Finding the biaxial strain in the (0001) plane that gives W3MoSe7S (P3m1) the wanted band gap

The aim is to find the biaxial strain in the (0001) plane at which W3MoSe7S (P3m1) reaches a band gap of 0.848 eV, to within 0.010 eV. We use optB88-vdW calculations, run in CP2K 2026.2. Before these calculations, all structures were relaxed with rev-vdW-DF2. The workflow supports runs at -1, 0, +1 and +2 % and at no other settings.

To begin with, we calculate at +1 % and get 0.718 eV. The value is too low. With a single run we cannot yet tell the direction, so the next run is at 0 %, which gives 0.855 eV. This is close enough to the target of 0.848 eV, and the search ends after two runs.